This search covers 10 crystals that contain oxygen. The target is a band gap of 6.1 eV, within 0.2 eV. TPSS calculations in Quantum ESPRESSO are run for one candidate at a time. The crystal structures were relaxed beforehand with HSE06. The table below lists the mean atomic mass of each candidate, which is already known.

```
candidate         structure  mean atomic mass (u)
Ba2HfTiO6              P4mm                    60
SiO2               P4_12_12                    20
KNbO3                  P4mm                    36
CaSiO3     cubic perovskite                    23
Nb2MoO8                Cmm2                    37
ScAlO3                 R-3c                    24
LaAlO3                 R-3c                    43
Al2O3                  R-3c                    20
La2O3                 P-3m1                    65
Ba2ZrTiO6              P4mm                    51
```

Earlier results for crystals that contain oxygen show that those with a higher mean atomic mass mostly have a smaller band gap. This trend guides the choice of candidates. The calculation for Ba2HfTiO6 comes first. It yields 2.7 eV. The result falls short of the target. So we choose CaSiO3, whose mean atomic mass is lower at 23 u. Its result is 4.5 eV. Too low, so we move to a lower mean atomic mass. The candidate is SiO2, at 20 u. The calculation yields 6.2 eV. This is the crystal that was looked for. No further candidates need to be checked.